### Crystals that contain gallium: a search on longitudinal speed of sound

Which of 11 crystals that contain gallium gives a longitudinal speed of sound of 3.662 km/s? We accept results within 0.200 km/s. Calculations use SevenNet-l3i5 in SevenNet, one candidate at a time.

Earlier calculations cover the volume per atom of each candidate. The values are collected in this table.

| candidate | volume per atom (Å³) |
|---|---|
| Sc2AlGaN4 (Pm) | 12.800 |
| Ga7SbAs2P4 (Cm) | 22.700 |
| Sc2GaN3 (P-3m1) | 10.944 |
| Al5GaPN5 (Cm) | 12.035 |
| AlGa2InO6 (R3) | 10.409 |
| YGaPt2 (P6_3/mmc) | 19.089 |
| AlGaCu2O4 (P-3m1) | 10.771 |
| AlGa2As2P (Cm) | 22.619 |
| Hf8Al3Ga (P422) | 20.231 |
| Na2LiGa3Se3S3 (P31c) | 20.180 |
| Al2GaIn5Sb5P3 (Pm) | 30.117 |

We pick candidates using earlier results for crystals that contain gallium. In that group, a larger volume per atom mostly means a lower longitudinal speed of sound. For Na2LiGa3Se3S3, the first candidate, we get 3.927 km/s. The result is above the target. The next candidate should have a larger volume per atom. We take Hf8Al3Ga, whose volume per atom is 20.231 Å³, and get 3.836 km/s. This crystal matches the target within the tolerance. The search is done.